## Search over strain along [0001] under uniaxial stress for a prescribed mean nearest-neighbour distance of MgZnCdO3 (P3m1)

This section describes a search for the strain along [0001] under uniaxial stress at which the calculated mean nearest-neighbour distance of MgZnCdO3 (P3m1) equals 2.0035 Å within 0.0010 Å. All runs used PET-OMAD-S as implemented in UPET. Runs are available at 0, +1.5, +3 and +4.5 % and at no other settings.

The initial setting of 0 % results in 1.9963 Å. The current value is too low. As stretching a crystal usually moves its atoms apart, the appropriate next setting is +3 %, and this yields 2.0117 Å.

From the last two runs, a linear estimate puts the target at approximately +1.4 %. At +1.5 %, the closest available setting, the value is 2.0036 Å. This lies within the tolerance, and the search ends here.